I searched for the share of Hf replaced by Ti at which the density of Hf8C5 (R-3m) is 12.2 g/cm³, give or take 0.3 g/cm³, using SevenNet-l3i5 in SevenNet 0.13.0. Runs are possible at 0, 12.5, 50, 75 and 100 % and at no setting in between.

At 12.5 %, the first result was 11.5 g/cm³. Since the value was too low and a single run gives no direction, I tried 0 % next and got 12.2 g/cm³. With that, the target of 12.2 g/cm³ is met within the tolerance, and the search is done.